## Search over pressure for the minimum direct gap of PbS (rock salt)

Sought: the pressure that gives PbS (rock salt) a minimum direct gap of 0.51 eV ± 0.01 eV. Method: r2SCAN. Program: VASP. Calculations are available only at 0, 1, 2 and 3 GPa.

At 0 GPa, the calculation yields 0.70 eV. The value from the first run, taken at the outermost setting, was too high. This left one side of the range open, and 1 GPa was tried next, with the result 0.64 eV. A straight line through the last two results puts the target near 3.2 GPa. At 3 GPa, the nearest setting available, the value is 0.52 eV. The deviation from the target 0.51 eV is within the tolerance, so the search stops here.